Crystals that contain cadmium screened for a target minimum direct gap

Calculations with G0W0@PBE in VASP are used to search 10 crystals that contain cadmium. The target is a minimum direct gap of 2.036 eV, with a tolerance of 0.200 eV. One candidate is calculated at a time. The structures used here come from an earlier relaxation with PBEsol. For every candidate, the mean atomic mass is already known. The table lists it.

```json
[
  {"candidate": "ZnCdSeS", "structure": "Pmm2", "mean atomic mass (u)": 72.21},
  {"candidate": "BeCdF4", "structure": "Cmmm", "mean atomic mass (u)": 32.90},
  {"candidate": "ZnCd2Se3", "structure": "P3m1", "mean atomic mass (u)": 87.85},
  {"candidate": "ZnBeCdTe3", "structure": "P3m1", "mean atomic mass (u)": 94.93},
  {"candidate": "ZnCd2Te2Se", "structure": "P3m1", "mean atomic mass (u)": 104.06},
  {"candidate": "CdF2", "structure": "P3_121", "mean atomic mass (u)": 50.14},
  {"candidate": "MgCdTe2", "structure": "R3m", "mean atomic mass (u)": 97.98},
  {"candidate": "TiCdN2", "structure": "R-3m", "mean atomic mass (u)": 47.07},
  {"candidate": "LiCdF3", "structure": "cubic perovskite", "mean atomic mass (u)": 35.27},
  {"candidate": "LiCdP", "structure": "half-Heusler", "mean atomic mass (u)": 50.11}
]
```

Among crystals that contain cadmium, a higher mean atomic mass mostly goes with a smaller minimum direct gap. We use this to guide the search. First, LiCdF3 is calculated. Its minimum direct gap is 7.444 eV. This is too high. The next candidate should have a higher mean atomic mass. We take ZnBeCdTe3, with a mean atomic mass of 94.93 u. It gives 2.122 eV. This crystal meets the requirement, and the search ends.